The question was which of 16 crystals of four elements had a maximum zone-centre phonon frequency without LO shift of 176 cm⁻¹, within 40 cm⁻¹. The maximum zone-centre phonon frequency without LO shift was calculated for one candidate at a time with r2SCAN+rVV10 in the unnamed code. Below, each candidate is listed with its volume per atom, taken from earlier calculations.

```
candidate	structure	volume per atom (Å³)
GaAsP2Se6	R3	25.4
AlInBN3	P3m1	10.5
WMoSe2S2	P-6m2	19.3
YTaPb2O6	Amm2	15.3
RbPb2AsBr2	P-6m2	32.9
MgZnGe2O6	R3	9.7
In3SbTe3Se3	Pm	28.6
ScPbPBr2	P-6m2	36.5
AlGaCu2O4	P-3m1	10.3
GaInSeS	P-6m2	25.4
LaBiTe2O	P4/nmm	29.0
GaIn3Se3S	P3m1	27.4
RbKAl2H8	Cmmm	11.8
TiSnSe2S2	P3m1	22.8
ZnHg2SeS2	P3m1	24.4
Sr2TiSnO6	I4/m	12.5
```

In earlier results for crystals of four elements, those with a larger volume per atom tended to have a lower maximum zone-centre phonon frequency without LO shift. Candidates were chosen with this in mind.

YTaPb2O6 was calculated first. Its maximum zone-centre phonon frequency without LO shift was 796 cm⁻¹. The result was too high, so a crystal with a larger volume per atom was taken next: In3SbTe3Se3, whose volume per atom is 28.6 Å³. It gave 196 cm⁻¹. The target was reached by In3SbTe3Se3, at 196 cm⁻¹.